A crystal with a bulk modulus of 100 GPa within 8 GPa is sought among 13 elemental crystals. The calculations, performed one candidate at a time, employ MEAM in LAMMPS 22 Jul 2025. For each candidate, the volume per atom has been determined in earlier calculations. These values are collected below.

| candidate | structure | volume per atom (Å³) |
|---|---|---|
| Pt | hcp | 15.0 |
| Zr | P6/mmm | 23.4 |
| Ir | hcp | 14.2 |
| Cr | bcc | 12.0 |
| Co | fcc | 11.1 |
| Pd | hcp | 14.7 |
| Si | P6_3/mmc | 20.1 |
| Li | fcc | 21.3 |
| Al | fcc | 16.5 |
| Co | hcp | 11.1 |
| Al | P6_3/mmc | 16.6 |
| Pt | fcc | 15.0 |
| Fe | bcc | 11.7 |

As earlier results for elemental crystals show, candidates whose volume per atom is larger usually have a bulk modulus that is lower. The search is steered by this trend. The initial candidate, Co (fcc), returns a bulk modulus of 195 GPa. With the result too high, Pd is selected for its larger volume per atom (14.7 Å³). Its calculated value is 195 GPa. The value lies above the target. The next candidate, Si, has a larger volume per atom of 20.1 Å³ and gives 101 GPa. Its result meets the target of 100 GPa, so this is the crystal that was looked for.